Problem: which of 13 crystals of space group I4mm has a density of 8.0 g/cm³, within 0.4 g/cm³? The density is calculated with PET-OMat-S in UPET 0.3.1, one candidate at a time.

For each candidate, the mean atomic mass is already available:

```
candidate,mean atomic mass (u)
SrLaAlO4,45.4
NiPdRuSi6,48.3
Al3CuRu,49.1
CoIrRu,117.4
BaNi2GePb,106.9
SrPtSi3,73.4
Fe2Co2Pt3,116.4
LaZnNi2Si,70.0
AlWSb,110.9
BaSrTi2O6,41.7
CoNiPd,74.7
Zr4Ti4Cu3Ag,71.2
EuRhGe3,94.6
```

The choice is guided by earlier results for crystals of space group I4mm: in these, a higher mean atomic mass mostly comes with a higher density.

The search begins with SrLaAlO4, which gives 5.8 g/cm³.

Too low. Next is a crystal with a higher mean atomic mass, namely LaZnNi2Si (70.0 u), which gives 6.8 g/cm³.

A straight line through the last two results puts the target at a mean atomic mass of about 99.5 u. Of the remaining candidates, EuRhGe3 comes nearest (94.6 u). It gives 7.8 g/cm³.

The tolerance is met, and the search ends with this crystal.